Which share of Ga replaced by Al gives GaN (zinc blende) the wanted volume per atom

To find the share of Ga replaced by Al that gives GaN (zinc blende) a volume per atom of 10.791 Å³ within 0.040 Å³, I ran LDA calculations in ABINIT 10.8.3. Runs are possible only at 0, 25, 50, 75 and 100 %.

The first run, at 50 %, gives 10.598 Å³. This is below the target, and the direction is not yet known. A second run at 0 % gives 11.039 Å³. The linear estimate from the last two runs is about 28 %. The closest setting available is 25 %, giving 10.817 Å³. That is close enough to 10.791 Å³, so no further runs are needed.

For reference, the full list of runs, oldest first:

\begin{tabular}{lr}
\hline
share replaced (\%) & volume per atom (Å³) \\
\hline
50 & 10.598 \\
0 & 11.039 \\
25 & 10.817 \\
\hline
\end{tabular}